This page records a search among 10 films that contain lithium for an electron affinity of 2.08 eV, within 0.10 eV. Each candidate is calculated in turn with PBEsol in GPAW.

For reference, band gap is listed below for all candidates, taken from calculations made earlier.

```
candidate	crystal structure	film	band gap (eV)
LiSbBr2F2(100)	Pmn2_1	7.8 Å	3.11
Li2Ga2S3O(11-20)	–	8 Å, O at the surface	2.20
LiAlH4(110)	P-43m	8.5 Å	3.48
LiScTe4(001)	P2_1/c	10.4 Å	0.49
LiI(110)	rock salt	6.3 Å	3.24
Li2BrCl(11-20)	P3m1	12.0 Å	5.17
LiAgCl2(11-20)	R3m	8.0 Å	2.78
LiNbS3(11-20)	R-3	6.1 Å	0.92
Li3Sb(110)	Fm-3m	11.5 Å	0.87
LiCuS2(100)	Pnnm	8.8 Å	0.63
```

Among films that contain lithium, a larger band gap has mostly been found together with a smaller electron affinity in earlier results. The choice of the next candidate was guided by this. The first candidate is LiAlH4(110), for which 3.05 eV is obtained. With the result above the target, Li2BrCl(11-20) is calculated next, as its band gap of 5.17 eV is larger. This yields 2.01 eV. This crystal is therefore the one that was sought, and the search ends after two runs.